The task: find one of 12 crystals of space group P6_3/mmc whose band gap is 2.692 eV, within 0.100 eV. We calculate candidates one by one with HSE06 in VASP. Before these calculations we relax all structures with PBE. The mean atomic mass needs no new calculation. The table shows it for each candidate.

| candidate | mean atomic mass (u) |
|---|---|
| GaCuO2 | 41.3 |
| BaAgBi | 151.4 |
| AlCuO2 | 30.6 |
| NaSb | 72.4 |
| Na3As | 36.0 |
| K3P | 37.1 |
| BaAgAs | 106.7 |
| AlAuO2 | 64.0 |
| AlN | 20.5 |
| Na2S | 26.0 |
| Na3Bi | 69.5 |
| AuCl | 116.2 |

Earlier results for crystals of space group P6_3/mmc show that those with a higher mean atomic mass mostly have a smaller band gap. We use this to guide the choice. The search begins with BaAgBi, at a band gap of 0.000 eV. We need a higher value, so we move to a lower mean atomic mass. NaSb has 72.4 u and gives 0.000 eV. This is too low. So we pick a crystal with a lower mean atomic mass: AlN, with 20.5 u. It gives 4.556 eV. A straight line through the last two results puts the target at a mean atomic mass of about 41.7 u. GaCuO2 comes nearest among those left, with 41.3 u. It gives 2.218 eV. Fit a straight line to the last two results. The target sits at a mean atomic mass of about 37.1 u. K3P, with 37.1 u, is the best match left and yields 0.796 eV. Against expectation, K3P takes us further from the target. Other factors besides the mean atomic mass matter. We keep searching. We need a higher value, so we move to a lower mean atomic mass. Na2S has 26.0 u and gives 2.663 eV. That matches the target of 2.692 eV, and we stop here after six runs.